Which of 15 crystals that contain oxygen has a minimum direct gap of 1.394 eV, to within 0.100 eV? Candidates are calculated one after another with PBEsol in GPAW.

The following table lists the formation energy of the candidates, taken from previous calculations.

| candidate | formation energy (eV/atom) |
|---|---|
| Mg2TiSnO6 (R3) | -2.5706 |
| YScHf2O7 (C2) | -3.4645 |
| LaCrO3 (R-3c) | -2.8466 |
| GeSnO4 (I4_1md) | -1.7214 |
| BaO (NiAs type) | -2.5366 |
| TiO2 (Pnma) | -3.0501 |
| TaAlO4 (Pbcn) | -2.9646 |
| TiSnO3 (cubic perovskite) | -2.2618 |
| SiO2 (P2_13) | -2.7621 |
| Sc2TiN2O2 (P-6m2) | -2.2441 |
| TiZn2SiO6 (R3) | -2.2832 |
| CaO (rock salt) | -3.0255 |
| NaLaTiO4 (I4mm) | -3.0015 |
| MgZnCd2O4 (P3m1) | -1.4891 |
| HfTiO4 (Pmn2_1) | -3.1775 |

Among crystals that contain oxygen, earlier results indicate that a higher formation energy mostly goes with a smaller minimum direct gap. The choice of candidates follows this trend. Calculated first, HfTiO4 gives a minimum direct gap of 3.522 eV. With the value too high, TiZn2SiO6 is chosen next for its higher formation energy of -2.2832 eV/atom. The calculation returns 2.836 eV. That is too high, so the next candidate has a higher formation energy: MgZnCd2O4, at -1.4891 eV/atom. It gives 0.311 eV. A straight line through the last two results puts the target at a formation energy of about -1.8297 eV/atom. Among the remaining candidates, GeSnO4 comes nearest, with -1.7214 eV/atom, and it gives 1.043 eV. This lies below the target. With its lower formation energy of -2.2441 eV/atom, Sc2TiN2O2 is calculated next and gives 1.392 eV. With this result inside the tolerance, the crystal sought has been found after five runs.